Finding the biaxial strain in the (11-20) plane that gives ZnO (wurtzite) the wanted minimum direct gap

At which biaxial strain in the (11-20) plane does the minimum direct gap of ZnO (wurtzite) reach 0.654 eV, within 0.009 eV? Calculations with PBE in GPAW 26.7.0 are used to find out. The accessible settings are limited to -3, -1.5, 0, +1.5 and +3 %.

The first run, at +3 %, gives 0.565 eV. A value too low at the extreme setting leaves settings on one side only. Of these, 0 % comes next. Its result is 0.735 eV. By a linear estimate from the two most recent runs, the target lies at about +1.4 %. At +1.5 %, the nearest available setting, the result is 0.654 eV. The target was 0.654 eV. This result is within the tolerance, so no further run is needed.